The aim is to find the strain along [0001] under uniaxial stress at which PbTiO3 (R3m) has a volume per atom of 12.227 Å³ within 0.020 Å³, using PBEsol calculations in VASP 6.6.1. Runs are available only at -2, -1, 0, +1 and +2 %.

A first calculation at 0 % yields 12.313 Å³. The last result is too high. Given that stretching a crystal usually gives it more volume, the search continues with -2 %. The result there is 12.157 Å³. From the last two runs, a straight line places the target at roughly -1.1 %, so the nearest available setting, -1 %, is run next and gives 12.234 Å³. The search is complete after three runs, since this value is within the tolerance.

The following table gives every run in the sequence in which it was carried out.

```
strain (%)  volume per atom (Å³)
0                         12.313
-2                        12.157
-1                        12.234
```